### Finding a crystal with a given ionisation energy among films with (11-20) faces

Which of 14 films with (11-20) faces has an ionisation energy of 6.16 eV, within 0.10 eV? We calculated the ionisation energy one candidate at a time with WC in SIESTA 5.4.2. Before the calculations, the structures were relaxed with a different method, PBE. From earlier calculations, the candidates have the following values of band gap.

\begin{tabular}{lrrr}
\hline
candidate & crystal structure & film & band gap (eV) \\
\hline
MgZnO2(11-20) & P3m1 & 6.6 Å & 2.32 \\
HfSiC2(11-20) & R3m & 9.9 Å & 0.75 \\
ZnAlInO4(11-20) & R3m & 4.9 Å & 1.25 \\
Mg3ZnO4(11-20) & P3m1 & 8.2 Å & 2.35 \\
MgZnCdTe3(11-20) & P3m1 & 6.8 Å & 1.97 \\
TiSiC2(11-20) & P3m1 & 6.4 Å & 0.84 \\
Ba2ScTaS6(11-20) & R-3 & 10.6 Å & 0.82 \\
SrGa2H2(11-20) & P-3m1 & 4.4 Å & 0.31 \\
Na2TaNbO6(11-20) & R-3 & 8.3 Å & 2.35 \\
GaBP2(11-20) & P3m1 & 7.1 Å & 0.95 \\
AgBiAsI(11-20) & P3m1 & 4.3 Å & 1.17 \\
In2SbP(11-20) & P3m1 & 4.4 Å & 1.67 \\
YAlO3(11-20) & R-3c & 5.3 Å & 4.10 \\
BaPbSeS(11-20) & R3m & 6.8 Å & 1.18 \\
\hline
\end{tabular}

In earlier results for films with (11-20) faces, the ionisation energy was mostly higher where the band gap was larger. The search uses this as a guide.

For ZnAlInO4(11-20), the first candidate, the ionisation energy is 5.67 eV.

The value is below the target, and the next candidate therefore has a larger band gap. For In2SbP(11-20), with 1.67 eV, the result is 5.17 eV.

Against the rule of thumb, In2SbP(11-20) took the value further from the target, which shows that the band gap alone does not decide the outcome. The search went on. Since the result is too low, we chose Mg3ZnO4(11-20), whose band gap is larger at 2.35 eV, and obtained 5.33 eV.

The result is under the target, so the next choice was YAlO3(11-20), with its larger band gap of 4.10 eV. It gives 6.19 eV.

That is close enough to the target, 6.16 eV, and the search ends with this crystal after four runs.